At which share of S replaced by Se does the effective electron mass of TaCu3S4 (P-43m) reach 1.072 mₑ, within 0.008 mₑ? We answer this with PBEsol calculations in GPAW. Our setup supports runs at 0, 25, 75 and 100 % only.

The first run, at 25 %, gives 1.198 mₑ. The value lies above the target. A single run gives no direction, so we try 100 % next and obtain 1.067 mₑ. This value falls within the tolerance, and the search concludes. Between the runs, exactly 1.072 mₑ corresponds to about 97.1 % by interpolation.